Crystals of space group Imm2 screened for a wanted band gap

We searched 10 crystals of space group Imm2 for one with a band gap of 1.30 eV, within 0.06 eV. Each candidate was calculated in turn with PBEsol+D3 in SIESTA 5.4.2. We list below the mean nearest-neighbour distance of each candidate. The values come from earlier calculations.

```json
[
  {"candidate": "Ga5Sb4As", "mean nearest-neighbour distance (Å)": 2.5757},
  {"candidate": "GaIn2Sb3", "mean nearest-neighbour distance (Å)": 2.7074},
  {"candidate": "Mg6SiGeSn", "mean nearest-neighbour distance (Å)": 2.7598},
  {"candidate": "GaIn2As3", "mean nearest-neighbour distance (Å)": 2.5183},
  {"candidate": "LiNO2", "mean nearest-neighbour distance (Å)": 1.5096},
  {"candidate": "Al3AsP2", "mean nearest-neighbour distance (Å)": 2.3808},
  {"candidate": "Zn4CdSe4S", "mean nearest-neighbour distance (Å)": 2.4250},
  {"candidate": "In3AsP2", "mean nearest-neighbour distance (Å)": 2.5591},
  {"candidate": "In3SbAsP", "mean nearest-neighbour distance (Å)": 2.6344},
  {"candidate": "Ga3AsP2", "mean nearest-neighbour distance (Å)": 2.3698}
]
```

The choice of candidates followed a trend from earlier results for crystals of space group Imm2. In these, the band gap mostly falls as the mean nearest-neighbour distance rises.

The first calculation, for Mg6SiGeSn, gives 0.17 eV. The value is too low. The next candidate, Al3AsP2, has a smaller mean nearest-neighbour distance of 2.3808 Å and gives 1.33 eV. The result lies within the tolerance. This crystal is the one sought for a target of 1.30 eV, found after two runs.